We look for a crystal with a maximum zone-centre phonon frequency without LO shift of 101.2 cm⁻¹, within 4.0 cm⁻¹. There are 12 crystals of the CsCl type that contain silver to choose from. Each candidate is calculated on its own, with PBEsol in Quantum ESPRESSO 7.5. Earlier calculations give the mean nearest-neighbour distance of each candidate. The table lists them.

| candidate | mean nearest-neighbour distance (Å) |
|---|---|
| MgAg | 2.8423 |
| AgW | 2.7510 |
| YAg | 3.1020 |
| GaAg | 2.7996 |
| ScAg | 2.9281 |
| CuAg | 2.6298 |
| ZnAg | 2.6975 |
| AgF | 2.5602 |
| CdAg | 2.8669 |
| LaAg | 3.2510 |
| LiAg | 2.6930 |
| AgCl | 2.8840 |

Earlier results for crystals of the CsCl type that contain silver show a pattern. Those with a larger mean nearest-neighbour distance mostly have a lower maximum zone-centre phonon frequency without LO shift. This guides our choice.

Candidate 1 is ScAg. We get a maximum zone-centre phonon frequency without LO shift of 168.0 cm⁻¹.

The value is above the target. So the next crystal should have a larger mean nearest-neighbour distance. YAg has 3.1020 Å, and it gives 124.8 cm⁻¹.

A straight line through the last two results puts the target at a mean nearest-neighbour distance of about 3.1970 Å. Of the crystals left, LaAg comes nearest, with 3.2510 Å. It gives 103.4 cm⁻¹.

This is the crystal we were looking for.